Which of 9 crystals of space group P-43m has a bulk modulus of 37.9 GPa, within 2.0 GPa? The bulk modulus is calculated with PET-MAD-S 1.6 in UPET, one candidate at a time.

From earlier calculations, the candidates have the following volumes per atom.

\begin{tabular}{lr}
\hline
candidate & volume per atom (Å³) \\
\hline
InB3As4 & 17.102 \\
CdHg3Te4 & 35.468 \\
Ga4As3N & 19.439 \\
Zn4SeS3 & 20.357 \\
Cd4SeS3 & 26.196 \\
Cu4SnP4 & 18.192 \\
ZrPtGe & 20.635 \\
Hg4SeS3 & 27.037 \\
In4AsN3 & 18.325 \\
\hline
\end{tabular}

Earlier results for crystals of space group P-43m show that those with a larger volume per atom mostly have a lower bulk modulus. This guides the choice.

1. For InB3As4, tried first, the bulk modulus comes out at 101.2 GPa.
2. Above the target, so a larger volume per atom is needed: CdHg3Te4, at 35.468 Å³, gives 38.0 GPa.

So this crystal is the one sought.